Our goal is a crystal with a formation energy of -0.32 eV/atom, allowing 0.02 eV/atom either way. There are 11 crystals that contain mercury to choose from, and each calculation, done with PBEsol in VASP 6.6.1, covers one of them.

From earlier calculations we already know the mean nearest-neighbour distance of every candidate:

```
candidate,structure,mean nearest-neighbour distance (Å)
Al2HgTe4,I-4,2.6631
Hg3Te2Se,P3m1,2.7511
Hg4TeSeS2,Pmmm,2.7892
Hg5Te2Se2S,Imm2,2.6744
HgCdTe2,Cm,2.8142
La3Hg,I4/mmm,3.4193
Cd2HgTe2S,P3m1,2.6769
Zn2CdHg2PbS6,P1,2.4423
HgSiH2O4,Pmc2_1,1.3976
HgBi2,Fmmm,3.0539
Cd5Hg2TeS6,R3m,2.5488
```

Among crystals that contain mercury, a larger mean nearest-neighbour distance has mostly gone with a higher formation energy in earlier results, which tells us where to look.

Starting with Cd5Hg2TeS6, we get -0.44 eV/atom. Since the result is too low, Cd2HgTe2S comes next. Its mean nearest-neighbour distance of 2.6769 Å is larger. The calculation gives -0.32 eV/atom. This crystal fits the target, and the search is done.